## Target strain normal to the plane for SiC (P6_3mc): search over biaxial strain in the (0001) plane

For SiC (P6_3mc), the biaxial strain in the (0001) plane giving a strain normal to the plane of −0.19 % within 0.04 % is located by calculations with non-SCC DFTB in DFTB+ 25.1. Runs can be performed at -2.4, -1.2, +1.2 and +2.4 %, and at no other setting.

Starting at −1.2 %, the calculation returns 0.26 %. It is known that a crystal that is stretched in a plane usually gets thinner across it. As the value was too high, the search moved to +2.4 %, and the result was −0.26 %. The target lies between the results at −1.2 % and +2.4 %, so the next run is at +1.2 %, between the two. It gives −0.17 %. This is within the tolerance, and the search was stopped after three runs.